**The biaxial strain in the (001) plane at which HfTiPb2O6 (Fm-3m) attains a given minimum direct gap**

For HfTiPb2O6 (Fm-3m), the aim is a minimum direct gap of 2.831 eV, within 0.010 eV, by adjusting the biaxial strain in the (001) plane. Each run is calculated with r2SCAN in VASP. No settings other than 0, +0.75, +1.5 and +2.25 % were accessible to the calculations.

Starting at 0 %, the result is 2.954 eV. The value from the first run, made at an extreme setting, exceeds the target. With the search thus confined to one side, +0.75 % follows and gives 2.893 eV.

By a linear estimate from the last two runs, the target lies at about +1.51 %. The nearest setting, +1.5 %, yields 2.827 eV. This lies within the tolerance, and the search ends after three runs.